**Notes on biaxial strain in the (001) plane and the target minimum direct gap of Y2Tl2S3O (Pm)**

The minimum direct gap of Y2Tl2S3O (Pm) should come to 2.435 eV (tolerance 0.005 eV). The biaxial strain in the (001) plane is varied, and each setting is calculated with HSE06@PBE in GPAW. The crystal structures were relaxed beforehand with PBEsol. The available settings are -2, -1, 0, +1 and +2 %, and no others can be run.

Beginning with 0 %, the value comes out at 2.520 eV.

Since the value is too high and the trend is unknown, a test run follows at -2 %: 2.437 eV. This meets the target of 2.435 eV. Search ends.